At which biaxial strain in the (110) plane does the minimum direct gap of Ba2ZrSnO6 (P4/mmm) hit 4.14 eV, within 0.03 eV? We find out by running LAK calculations in VASP. The settings available for runs are 0, +1.2, +2.4 and +3.6 %, and only those.

Starting point: 0 %, which gives 4.35 eV. Run one was already at the end of the range, and the value was too high. That leaves one direction to go, so the next run used +2.4 %. Result: 3.98 eV.

A linear estimate from the last two points puts the target near +1.4 %, so we run the closest setting, +1.2 %, and get 4.16 eV. Good enough: it is inside the tolerance band around 4.14 eV, so no further runs are needed.